Screening crystals with the wurtzite structure for a given shear modulus

The aim is to find, among 11 crystals with the wurtzite structure, one with a shear modulus of 123.02 GPa, within 4.00 GPa. Candidates are calculated one after the other with PET-OMat-S in UPET 0.3.1. Known values of the mean nearest-neighbour distance, from previous calculations, for all candidates:

| candidate | mean nearest-neighbour distance (Å) |
|---|---|
| CdTe | 2.87 |
| SiSn | 2.63 |
| InP | 2.58 |
| AlP | 2.38 |
| BP | 1.97 |
| WN | 2.02 |
| BeSe | 2.24 |
| AlAs | 2.48 |
| CuCl | 2.32 |
| AlN | 1.90 |
| GaP | 2.38 |

The choice of the next candidate follows a trend from earlier results for crystals with the wurtzite structure: where the mean nearest-neighbour distance is larger, the shear modulus is mostly lower.

First, WN is calculated. Result: 91.92 GPa. Below target, so the next candidate is AlN, with a smaller mean nearest-neighbour distance of 1.90 Å. It gives 123.12 GPa. The crystal meets the criterion, so no further candidate is needed. Total: two runs.